We seek the strain along [1-100] under uniaxial stress for which the volume per atom of BN (P6_3/mmc) equals 9.12 Å³ within 0.02 Å³. The calculations are done with optB88-vdW using VASP. Calculations could be carried out at -3, -1.5, 0, +1.5 and +3 % and at no other settings.

At -1.5 %, the calculation yields 8.88 Å³.

The value obtained so far is too low. Since stretching a crystal usually gives it more volume, the search moves to +1.5 %. This run gives 9.11 Å³. This is close enough to the target value of 9.12 Å³. The search therefore ends.